Which of 8 crystals of two elements has a minimum optical phonon frequency of 20.28 cm⁻¹, within 4.00 cm⁻¹? We calculate the minimum optical phonon frequency with PET-MAD-S 1.6 in UPET 0.3.1, one candidate at a time.

Earlier calculations give the volume per atom of each candidate:

| candidate | structure | volume per atom (Å³) |
|---|---|---|
| YAg | Cmcm | 24.72 |
| InPb2 | I4/mmm | 29.76 |
| NbIr3 | Cu3Au type | 14.84 |
| W4Mo3 | Fmm2 | 15.89 |
| In6Se7 | P2_1/m | 26.26 |
| CaAl2 | cubic Laves | 21.30 |
| Si3C | R3m | 14.56 |
| SiSn | Pmma | 27.04 |

In crystals of two elements, volume per atom and minimum optical phonon frequency mostly move in opposite directions: a larger volume per atom goes with a lower minimum optical phonon frequency. Earlier results show this, and we use it here.

1. For NbIr3, the first candidate, the minimum optical phonon frequency is 126.29 cm⁻¹.
2. Since the result is too high, we choose a crystal with a larger volume per atom. This is In6Se7, at 26.26 Å³. Its result is 21.96 cm⁻¹.

This is the crystal we wanted. It took two runs.